The volume per atom of Sc2PBr (P4/mmm) is to be brought to 18.115 Å³, within 0.100 Å³, by adjusting the pressure. All runs use PBE in CP2K. Calculations are available only at the following settings: 0, 4, 8 and 12 GPa.

The run at 0 GPa returns 18.903 Å³.

At this stage the result is too high. It is known that pressure lowers the volume per atom. The search therefore moves to 4 GPa, where the value is 18.060 Å³.

The target is thereby reached within the tolerance, which ends the search after a total of two runs.